The aim is to find which of 15 crystals of space group Pn-3m has a density of 3.69 g/cm³, within 0.20 g/cm³. The density is calculated for one candidate at a time with LDA in CP2K. The candidates and their known mean atomic masses are listed in the table.

| candidate | mean atomic mass (u) |
|---|---|
| Sn3P2 | 83.6 |
| Zn3P2 | 51.6 |
| Mg3Sb2 | 63.3 |
| Cu2O | 47.7 |
| Cu2Se | 68.7 |
| Cd3P2 | 79.8 |
| Cd3Sb2 | 116.2 |
| Hg3Sb2 | 169.1 |
| Mg3P2 | 27.0 |
| Ag2O | 77.2 |
| Mg3Bi2 | 98.2 |
| Zn3Sb2 | 87.9 |
| Zn3Bi2 | 122.8 |
| Mg3As2 | 44.6 |
| Sn3Bi2 | 154.8 |

Among crystals of space group Pn-3m, a higher mean atomic mass has mostly come with a higher density in earlier results. The search used this to decide which candidate to try.

The first calculation, for Mg3P2, gives 2.09 g/cm³. Since the value is too low, the next candidate is Mg3Sb2, with a higher mean atomic mass of 63.3 u. Its result is 3.66 g/cm³. The calculation for Mg3Sb2 gives 3.66 g/cm³, which meets the target of 3.69 g/cm³. In total, two runs were needed.